Calculations with TPSS in VASP 6.6.1 were made one candidate at a time to find which of 8 films that contain lead had an ionisation energy of 4.426 eV, with a tolerance of 0.020 eV. The crystal structures had been relaxed beforehand with PBEsol.

For each candidate, the band gap was available from previous calculations, as the table shows.

| candidate | crystal structure | film | band gap (eV) |
|---|---|---|---|
| CaPbTe2(11-20) | R-3m | 9.0 Å | 1.5 |
| SnPbSeS(11-20) | R3m | 8.4 Å | 1.0 |
| BaSnPbO4(001) | – | 13 Å, Pb at the surface | 2.4 |
| PbTe(001) | rock salt | 16.1 Å | 0.9 |
| PbS(001) | rock salt | 8.9 Å | 1.0 |
| Pb2SeS(11-20) | P3m1 | 4.2 Å | 1.4 |
| BaSn2PbS4(010) | – | 12 Å, Pb at the surface | 1.9 |
| Pb3SeS2(10-10) | P-3m1 | 11.0 Å | 0.9 |

For films that contain lead, earlier work had found that the ionisation energy tended to be higher when the band gap was larger. This served as a guide in choosing candidates.

The first crystal calculated was CaPbTe2(11-20). Its ionisation energy came out at 4.674 eV. This was too high, so a crystal with a smaller band gap was taken next: SnPbSeS(11-20), whose band gap was 1.0 eV. It gave 4.429 eV. The crystal examined last was accordingly the one being looked for.